Our aim is a band gap of 4.73 eV for AlBN2 (P3m1), within 0.02 eV, by choosing the biaxial strain in the (0001) plane. We find the right setting through SCAN calculations done with VASP. Only the following settings can be computed: -2.4, -1.6, -0.8 and 0 %.

We begin at 0 %, which gives 4.85 eV. Too high at the first, end-of-range setting. That leaves settings on one side only. The next, -0.8 %, gives 4.74 eV. This is within the tolerance, so the search ends here.